Calculations with PBEsol, run in Quantum ESPRESSO, are used here to find the pressure that brings the mean nearest-neighbour distance of Rb2S (antifluorite) to 3.22 Å within 0.01 Å. The search is confined to 0, 2, 4, 6 and 8 GPa, as these are the only settings at which runs can be made.

At 0 GPa, the starting point, the result is 3.32 Å.

The result so far is too high, and physics points the way: pressure usually brings the atoms closer together. Moving accordingly to 2 GPa gives 3.22 Å.

With that, the target of 3.22 Å is met within the tolerance after two runs.